CdPb3S4 (Pmmm): adjusting the biaxial strain in the (001) plane to set the minimum direct gap

The question is at which biaxial strain in the (001) plane the minimum direct gap of CdPb3S4 (Pmmm) reaches 0.541 eV, within 0.004 eV. I answered it with revPBE calculations in VASP. Runs are restricted to the following settings: -1, 0, +1 and +2 %.

I started at 0 %, which gives 0.510 eV. This falls short of the target. A second run at +2 % is needed to see which way to move, and it gives 0.566 eV. Linearly, the last two runs point to about +1.1 %. The nearest setting is +1 %, and the calculation there gives 0.539 eV. With this result inside the tolerance, the search is complete after three runs.

The runs from the description above, listed in the order they were done:

```
strain (%)	minimum direct gap (eV)
0	0.510
2	0.566
1	0.539
```